**The mean nearest-neighbour distance of Sr2HfRuO6 (P4/mbm) as a function of biaxial strain in the (001) plane: locating the target**

The question for Sr2HfRuO6 (P4/mbm) is at which biaxial strain in the (001) plane its mean nearest-neighbour distance reaches 2.120 Å, within 0.002 Å. We are answering it with r2SCAN calculations in VASP 6.6.1. We can carry out the calculations at -2, -1, 0, +1 and +2 %, and at no other settings.

First up is the run at 0 %, which gives 2.126 Å.

Our current value is too high, and stretching a crystal usually moves its atoms apart. That tells us which side to search, so the next setting was −1 %, giving 2.116 Å. No setting meets the tolerance. The neighbours −1 % and 0 % bracket the target of 2.120 Å, with −1 % nearer at 2.116 Å. Drawing a straight line between their results, we would expect 2.120 Å at about −0.6 %.